The question is at which pressure the density of Ag3Bi2SbS6 (P-3m1) reaches 6.585 g/cm³, within 0.030 g/cm³. I answered it with RPBE+D3 calculations in VASP. The settings available are 0, 1.5, 3 and 6 GPa. No other values can be run.

The run at 1.5 GPa is the starting point, and it yields 6.746 g/cm³.

At this point the result is too high. The physics helps here: pressure raises the density. So 0 GPa is the sensible next step, and it returns 6.585 g/cm³.

That meets the target within the tolerance, and the search ends here.